### Finding the biaxial strain in the (0001) plane that gives AlGa3InP5 (R3m) a chosen minimum direct gap

Using the unnamed code with HSE03, runs at several values of the biaxial strain in the (0001) plane are made until the minimum direct gap of AlGa3InP5 (R3m) is within 0.02 eV of 1.77 eV. Each crystal structure had first been relaxed with r2SCAN, and these calculations build on that. Runs are available only at the following settings: 0, +0.75, +1.5 and +2.25 %.

A first run at 0 % yields 1.90 eV. A first run at the edge of the range gave too high a value. There is nothing further out to try, so the search moves inward to +1.5 %, which yields 1.74 eV.

Since the target falls between the values at 0 % and +1.5 %, +0.75 % is tried next. The result is 1.82 eV. No setting meets the tolerance. The target of 1.77 eV lies between the results for +0.75 % and +1.5 %, but neither is close enough. The closest is +1.5 %, with 1.74 eV. A straight line between the two results reaches 1.77 eV at about +1.22 %.